Finding the biaxial strain in its plane that gives Hf2Pt2Se3S5 (single layer) a wanted effective hole mass

We determine the biaxial strain in its plane for which the effective hole mass of Hf2Pt2Se3S5 (single layer) equals 0.98 mₑ within 0.04 mₑ, and we do so by running PBEsol calculations in VASP. For this question, the available settings are 0, +0.75, +1.5 and +3 %, and we cannot compute any values in between.

We begin with a run at +3 %, which gives 1.27 mₑ. I start at one end of the range, and the result is too high. This leaves settings on one side only. With +0.75 %, the value becomes 0.87 mₑ.

A straight line through the last two runs reaches the target at about +1.37 %. The nearest available setting is +1.5 %, which gives 0.97 mₑ. Since the value is within the tolerance, the search ends.

The following table summarises each run of this search in the order it takes place.

| strain (%) | hole mass (mₑ) |
|---|---|
| 3 | 1.27 |
| 0.75 | 0.87 |
| 1.5 | 0.97 |